The goal is a lattice parameter a of 5.26 Å for TaSbO5 (I4mm), within 0.01 Å. We vary the pressure and calculate each setting with MACE-MPA-0 in MACE 0.3.16. We pick the answer from 0, 3, 6 and 12 GPa, because those are the only settings we can run.

Our first run uses 0 GPa and returns 5.32 Å.
So far the result is too high. We know that pressure usually shortens the lattice parameters, so the next run uses 6 GPa and gives 5.29 Å.
From the last two runs, a linear estimate gives about 12.0 GPa. The nearest setting we can use is 12 GPa, and it gives 5.26 Å.
This lies within the tolerance, so the search stops here after three runs.